Strain along [0001] under uniaxial stress needed for a target uniaxial stress of AlAs (wurtzite)

Task: set the strain along [0001] under uniaxial stress so that the uniaxial stress of AlAs (wurtzite) is 2.560 GPa, within 0.300 GPa. Method: rVV10. Program: Quantum ESPRESSO. Calculations can be done at -2, -1, +1 and +2 % and at no other setting.

Start at +1 %. The run gives 1.287 GPa. The value is too low. We know that more stretching needs more tensile stress. So we move to +2 %. The result is 2.531 GPa. This is within the tolerance. The search ends.